Finding a target density among crystals of two elements

The question here was which of the 8 crystals of two elements reaches a density of 3.667 g/cm³ to within 0.400 g/cm³. I used PET-OMat-S in UPET 0.3.1 and calculated the candidates one after the other. I started from the known mean atomic mass of the candidates, listed below.

```
candidate          mean atomic mass (u)
WMo3 (Immm)                       117.9
HfCo3 (R-3m)                       88.8
Ag2B (Pnnm)                        75.5
KCl (CsCl type)                    37.3
Ca3In (Fm-3m)                      58.8
Nb2Ge (CdI2 type)                  86.1
Al5W (P6_322)                      53.1
HfTa (P-3m1)                      179.7
```

For crystals of two elements, earlier results suggest that the density is mostly higher when the mean atomic mass is higher. I used this rule to pick candidates. For KCl, the first candidate, I got a density of 2.191 g/cm³. The value was too low. I therefore picked Ca3In, with a higher mean atomic mass of 58.8 u, and got 2.976 g/cm³. From a linear estimate based on the last two results, the target should lie near a mean atomic mass of 77.7 u. The closest remaining candidate was Ag2B, at 75.5 u, which gave 7.983 g/cm³. In the end, the search gave no crystal in the range I needed. My results and the search rule placed the wanted mean atomic mass between 58.8 u and 75.5 u, and none of the candidates still open to me has a value there. The nearest result I obtained belongs to Ca3In, with 2.976 g/cm³.